### Finding the thickness of a film with (111) faces that gives SrH2 (fluorite) a target minimum direct gap

You vary the thickness of a film with (111) faces for SrH2 (fluorite) until its minimum direct gap comes to 2.988 eV within 0.020 eV. The calculations run in ABINIT with PBE. You can run the calculation only at 6.8, 10.2, 13.5 and 16.9 Å.

Run one uses 6.8 Å and returns 3.184 eV. The first value is too high, and the setting behind it already lies at the edge of the range. The remaining candidates all lie on one side, and 10.2 Å comes next. It yields 2.982 eV. With this result the search is complete.